A target transverse speed of sound among crystals of space group I4/mmm

Which of 10 crystals of space group I4/mmm has a transverse speed of sound of 0.712 km/s, within 0.090 km/s? The transverse speed of sound is calculated with PBEsol in VASP 6.6.1, one candidate at a time.

The volume per atom of every candidate is known from previous calculations. Here they are.

| candidate | volume per atom (Å³) |
|---|---|
| In | 25.6 |
| Sr2Bi | 37.9 |
| Ti2Ag | 16.5 |
| BaIr2P2 | 19.4 |
| Cr2In | 14.1 |
| CaFe2As2 | 15.8 |
| Cs2SnBr2Cl4 | 32.3 |
| YSc2N3 | 12.3 |
| Ti3Ru2 | 14.5 |
| Ba2HfO4 | 16.5 |

For crystals of space group I4/mmm, the volume per atom and the transverse speed of sound tend to move in opposite directions. Earlier results show that a larger volume per atom mostly means a lower transverse speed of sound. The search follows that hint.

The first calculation is for BaIr2P2. It yields 2.369 km/s. The result is too high. The next pick is In, with a larger volume per atom of 25.6 Å³. It returns 0.766 km/s. This crystal is the one the search was looking for.